Among 15 crystals that contain yttrium, one with a formation energy of -0.41 eV/atom, within 0.10 eV/atom, is sought. Candidates are calculated one at a time with PBEsol in SIESTA 5.4.2. Earlier calculations provide the mean nearest-neighbour distance of every candidate, listed below.

| candidate | structure | mean nearest-neighbour distance (Å) |
|---|---|---|
| YInN2 | R-3m | 2.38 |
| Y2GaInN4 | P-42m | 2.10 |
| YScTi2O6 | P-3m1 | 2.02 |
| Y2Sc2AlInN6 | C2 | 2.19 |
| YCrGe3 | P6_3/mmc | 2.57 |
| KYO2 | R-3m | 2.41 |
| YTaO4 | Cmmm | 2.02 |
| YSc2In2N5 | R3m | 2.29 |
| La2YScO6 | P-3m1 | 2.29 |
| KYCuO3 | Imm2 | 2.06 |
| YGa3N4 | P-43m | 2.02 |
| Y2GaInO6 | P-6m2 | 2.07 |
| YRh3B | Pm-3m | 2.25 |
| YNi3 | Cu3Au type | 2.68 |
| Y2TaNbO8 | P1 | 2.03 |

The choice is guided by earlier results for crystals that contain yttrium: where the mean nearest-neighbour distance is larger, the formation energy is mostly higher as well. The search starts with YInN2, whose formation energy comes out as -1.11 eV/atom. Too low. Next is YCrGe3, whose mean nearest-neighbour distance is larger at 2.57 Å, giving -0.40 eV/atom. The value falls inside the tolerance, so the search stops with this crystal.